Searching over the pressure for a target band gap in Ga3AlAs4 (P-43m)

Our question concerns Ga3AlAs4 (P-43m): for which pressure is its band gap equal to 1.61 eV, within a tolerance of 0.02 eV? We answer it by calculation, using VASP with rSCAN. The calculations can be carried out only at the following settings: 0, 2, 4 and 6 GPa.

We begin at 0 GPa and obtain 1.22 eV. With the first run at an end of the range and its result too low, the remaining candidates lie on one side. 2 GPa is run next and gives 1.43 eV. A straight line through the last two results reaches the target at about 3.7 GPa. The nearest available setting is 4 GPa, which gives 1.55 eV. Since the last step brought us closer without reaching the target, we continue in the same direction to 6 GPa. The result is 1.62 eV. With this result the target is met within the tolerance. In total the search required four runs. An interpolation between the runs suggests that the value of exactly 1.61 eV corresponds to roughly 5.71 GPa.